Calculations (RPBE, SIESTA) are used to find at which strain along [100] under uniaxial stress the band gap of Ti2GaTlS6 (Pmm2) equals 0.37 eV, to within 0.01 eV. Relaxation of the structures had been done with PBEsol in advance. The available settings are limited to -1.5, -1, -0.5 and 0 %.

The first run is made at 0 %. Result: 0.20 eV. The first run was made at an end of the available range and gave a value that was too low, so only settings on one side remain. −1 % was run next and gave 0.26 eV. The value moved toward the target without reaching it. At −1.5 %, further along, 0.37 eV is obtained. This falls within the tolerance, so no further settings were tried.